Searching films that contain tin for a target work function

Using r2SCAN+rVV10 in the unnamed code, we calculate the work function of 13 films that contain tin one at a time until we find one that reaches 2.3 eV within 0.1 eV.

Before starting, we list the mean nearest-neighbour distance of each candidate, which is known from earlier calculations.

```
candidate          crystal structure                     film  mean nearest-neighbour distance (Å)
SnPb2Se3(11-20)                P-3m1                    6.4 Å                                2.888
AlCu3Sn2(10-10)                    –  11 Å, Al at the surface                                2.516
HfSnO4(010)                     Cmmm                    3.5 Å                                2.035
AuPdSn8(010)                    C222                   17.3 Å                                2.779
CuSn(10-10)                        –  11 Å, Sn at the surface                                2.556
Ba4CdHgSn2(10-10)               R-3m                    5.2 Å                                3.348
NiIrSn4(101)                  P4/mmm                   14.5 Å                                2.678
CoSn2(101)                    I4/mcm                   10.2 Å                                2.602
La2Ni2Sn(100)                 P4/mbm                   11.2 Å                                2.666
SnPb2Te2Se(10-10)              P-3m1                    3.9 Å                                2.916
Cu3Sn2Bi(10-10)                    –  11 Å, Bi at the surface                                2.560
TiCu3Sn2(10-10)                    –  11 Å, Ti at the surface                                2.506
NiSn(110)                       Pnma                    9.6 Å                                2.497
```

Earlier results for films that contain tin show that those with a larger mean nearest-neighbour distance mostly have a smaller work function, and this guides our choice among the candidates.

The first candidate is HfSnO4(010), and the calculation gives a work function of 5.9 eV. Since the result is too high, SnPb2Te2Se(10-10) comes next. Its mean nearest-neighbour distance of 2.916 Å is larger. The calculation gives 4.1 eV. This is too high, so a crystal with a larger mean nearest-neighbour distance is chosen next: Ba4CdHgSn2(10-10), with a mean nearest-neighbour distance of 3.348 Å. It gives 2.3 eV. The search ends with Ba4CdHgSn2(10-10), whose value of 2.3 eV meets the target after three runs.